For CoSO4 (Cmcm), the pressure is adjusted until the lattice parameter b comes to 7.758 Å, within 0.008 Å. The lattice parameter b is calculated with r2SCAN in the unnamed plane-wave code. Runs are available only at 0, 1.5, 3 and 4.5 GPa.

The first setting is 4.5 GPa. It gives 7.710 Å. The last result was too low. The next setting was chosen on the side indicated by a known effect. That effect is that pressure usually shortens the lattice parameters. With 3 GPa, the value is 7.763 Å. No further runs are needed. The tolerance is met.